### Adjusting biaxial strain in the (001) plane to reach a chosen volume per atom in Ta3NbO10 (Pm)

Which biaxial strain in the (001) plane brings the volume per atom of Ta3NbO10 (Pm) to 14.44 Å³, within 0.02 Å³? Calculations with SevenNet-l3i5, done in SevenNet, settle this. Only the settings -1, 0, +1 and +2 % can be computed.

Run 1 is at +2 %. It gives 14.62 Å³.
Result so far: too high. From physics, stretching a crystal usually gives it more volume. The search therefore continues with 0 %, which gives 14.28 Å³.
A linear estimate from the last two runs gives about +0.9 %. The run is made at +1 %, the nearest setting. Result: 14.44 Å³.
This lies within the tolerance. The search is complete after three runs.